At what biaxial strain in the (001) plane does the strain normal to the plane of Si5GeN8 (Pm) reach -0.595 %, within 0.100 %? We answer this with PET-OMAD-S calculations in UPET 0.3.1. The calculations can be done at -1.5, -0.75, +0.75 and +1.5 %. No other settings are available.

We start at +1.5 %. The result is -1.159 %.

The last value was too low. Since a crystal that is stretched in a plane usually gets thinner across it, the right move is toward -0.75 %. The result there is 0.560 %.

Draw a straight line through the last two results. It hits the target near +0.76 %. We run at +0.75 %, the closest setting we have, and get -0.582 %.

Good, that is within the tolerance. No more runs are needed.

The table below lists all of these runs, in the order they were made.

```
strain (%)  normal strain (%)
1.5                    -1.159
-0.75                   0.560
0.75                   -0.582
```